### Which of the crystals of space group C2/c has the wanted density

We look among 12 crystals of space group C2/c for one whose density is 4.4 g/cm³, to within 0.2 g/cm³. Each candidate is calculated separately with SevenNet-l3i5 in SevenNet. The mean atomic mass of every candidate is already known:

```
candidate,mean atomic mass (u)
Cu2PbO2,73.26
CsAlS2,56.00
MgZnSi2O6,24.18
LuScSi2O7,35.28
SbO2,51.25
ZnGeO3,37.20
MoP4,43.97
Mn5B2,42.33
YTaSe4,97.62
MgGeO3,28.99
Fe4B3,36.54
PtP2,85.68
```

Earlier results for crystals of space group C2/c show that those with a higher mean atomic mass mostly have a higher density. That guides the choice here. The first crystal calculated is Fe4B3. Result: 7.1 g/cm³. Since that is too high, we pick a crystal with a lower mean atomic mass, namely MgZnSi2O6 at 24.18 u. It gives 3.5 g/cm³. Linear estimate from the last two results: a mean atomic mass of about 27.27 u. The closest remaining candidate is MgGeO3 (28.99 u). Result: 4.3 g/cm³. So this is the crystal we were looking for.